# Finding the biaxial strain in the (0001) plane that gives AlGa3O6 (R3) a chosen strain normal to the plane

The aim here is to find the biaxial strain in the (0001) plane at which the strain normal to the plane of AlGa3O6 (R3) comes to 1.15 %, within 0.20 %. Each step is a PET-OMAD-S calculation run in UPET. Calculations are available only at -3, -1.5, +1.5 and +3 %, so the answer has to be one of these settings.

The first run, at -3 %, gives 2.35 %. With the value too high, the relevant fact is that a crystal that is stretched in a plane usually gets thinner across it. Accordingly the next run uses +1.5 %, giving -1.06 %.

A straight line through the last two runs reaches the target at about -1.4 %. The nearest available setting is -1.5 %, which gives 1.14 %. That is close enough to 1.15 %, and the search stops after three runs.